At which biaxial strain in the (0001) plane does the mean nearest-neighbour distance of GaBAs2 (R3m) come to 2.1850 Å, within 0.0009 Å? Calculations with r2SCAN, run in VASP, are used to settle this. The available settings are 0, +0.8, +1.6 and +2.4 %, and runs at any other setting are not possible.

A first calculation at 0 % yields 2.1790 Å. The latest result is too low. The next setting is taken from the side indicated by the fact that stretching a crystal usually moves its atoms apart, so the search proceeds to +1.6 %, where the value is 2.1914 Å. From the last two points, a linear estimate places the target at roughly +0.77 %. The run at +0.8 %, the closest setting on offer, returns 2.1852 Å. This result lies within the tolerance around the target of 2.1850 Å, so the search stops here after three runs.